The question was at which biaxial strain in the (001) plane the mean nearest-neighbour distance of GaIn2As3 (I-4m2) would reach 2.589 Å, within 0.001 Å, and we answered it with PBE calculations in VASP 6.6.1. Only the settings -2.4, -1.6, -0.8 and 0 % are admissible for the calculations.

At 0 %, the starting point, the calculation gave 2.597 Å. Since stretching a crystal usually moves its atoms apart, and our value was too high, we went to -0.8 % next. It came out at 2.589 Å. So we had hit the target within the tolerance and stopped.